Calculations with PBE in CP2K 2026.2 were run to find the share of In replaced by Ga that brought the band gap of InP (zinc blende) to 1.3 eV within 0.1 eV. The available runs covered 0, 25, 50, 75 and 100 %, and nothing in between or beyond.

The search started at 50 %, which gave 0.7 eV.

The first value was below the target. A probe at 0 % was made next and yielded 0.4 eV.

Since the step had gone the wrong way, the next run was made at 100 %, giving 1.5 eV.

A straight-line estimate through the last two results gave roughly 82 %. Rounded to the nearest available setting, 75 %, this yielded 1.0 eV.

No setting met the tolerance. The target of 1.3 eV lay between the results for the neighbouring settings 75 % and 100 %, but neither result was close enough. The closest was 100 %, with 1.5 eV. Linear interpolation between the two put the target at about 90 %.

A complete log of the runs, in order of execution, follows.

```
share replaced (%)  band gap (eV)
50                            0.7
0                             0.4
100                           1.5
75                            1.0
```